optPBE-vdW calculations in VASP, one candidate at a time, seek a volume per atom of 20.597 Å³ (within 0.400 Å³) among 10 crystals that contain zinc. Each candidate's mean atomic mass is known beforehand and listed below.

| candidate | structure | mean atomic mass (u) |
|---|---|---|
| ZnAgAuGeTe4 | I-4 | 119.2 |
| ZnSnAs2 | I-42d | 83.5 |
| ZnAlSbSe | R3m | 73.3 |
| ZnS | wurtzite | 48.7 |
| ZnS | P3m1 | 48.7 |
| Zn2AlAgTe4 | I-42m | 97.0 |
| ZnCuAgSiSe4 | I-4 | 72.6 |
| Zn4AlGaAg2Se8 | Amm2 | 75.4 |
| Zn2AlAuTe4 | I-42m | 108.1 |
| Zn2AlAgSe4 | I-42m | 72.7 |

Earlier results for crystals that contain zinc show that a higher mean atomic mass mostly goes with a larger volume per atom. This guides the choice among the candidates. The first candidate is Zn2AlAgTe4, with a volume per atom of 30.876 Å³. Since the value is too high, the search moves to a lower mean atomic mass: ZnS (wurtzite) (48.7 u), giving 20.452 Å³. This crystal meets the target 20.597 Å³ within the tolerance and ends the search after two runs.